# Which biaxial strain in the (001) plane gives Si5GeN8 (Pm) the wanted minimum direct gap

The minimum direct gap of Si5GeN8 (Pm) was to be brought to 3.952 eV, within 0.010 eV, by choosing the biaxial strain in the (001) plane. Each run used GFN1-xTB in tblite. Runs were possible only at -1.5, -0.75, 0, +0.75 and +1.5 %.

Run 1 was made at 0 % and gave 4.119 eV.

The value was above the target. With a single run the direction was unknown, so a second run followed at +1.5 %, giving 3.958 eV. That met the target of 3.952 eV within the tolerance, which closed the search.